The aim was to find the share of Ti replaced by Sc at which Ti (hcp) has an entropy at 298 K of 30.55 J/(K·mol of atoms), to within 0.20 J/(K·mol of atoms), using r2SCAN calculations in VASP. Calculations are available only at 0, 50, 87.5 and 100 %, so the answer is limited to these settings.

Starting at 50 %, we obtain 31.68 J/(K·mol of atoms). The value is above the target, but a single run gives no direction, so we tried 87.5 % next and obtained 33.79 J/(K·mol of atoms). Moving the wrong way, the result called for a run on the other side, at 0 %, which yields 30.62 J/(K·mol of atoms). That is close enough to the target, 30.55 J/(K·mol of atoms), and the search stops here after three runs.